**Finding the right strain along a shortest lattice vector under uniaxial stress for a target ionisation energy of GeSnBi4Te8 (single layer)**

Using PBEsol in GPAW, we search for the strain along a shortest lattice vector under uniaxial stress that gives GeSnBi4Te8 (single layer) an ionisation energy of 4.963 eV, within a tolerance of 0.007 eV. Calculations can be done at -1, 0, +1 and +2 % and at no other settings.

At 0 %, the first result is 4.913 eV.

This lies below the target. To see which way the value moves, we run at +1 % as well and get 4.960 eV. This is within the tolerance, and no further runs are needed.